## Adjusting the strain along [0001] under uniaxial stress to reach a wanted minimum direct gap in MgZn2CdO4 (R3m)

The minimum direct gap of MgZn2CdO4 (R3m) depends on the strain along [0001] under uniaxial stress. We look for the strain along [0001] under uniaxial stress at which it equals 0.877 eV, within 0.005 eV. All runs use r2SCAN in VASP 6.6.1. The calculations are limited to the settings -2, -1, 0, +1 and +2 %.

Start with a run at 0 %. This gives 0.866 eV. That is too low. A single point does not show the trend. A run at +2 % gives 0.814 eV. The direction was wrong. We switch to the other side and try -1 %. This gives 0.889 eV. Look at the neighbouring settings -1 % and 0 %. Their results bracket 0.877 eV. Both miss the tolerance. The best available choice is 0 %, at 0.866 eV. Interpolating linearly gives an estimate of about -0.5 %.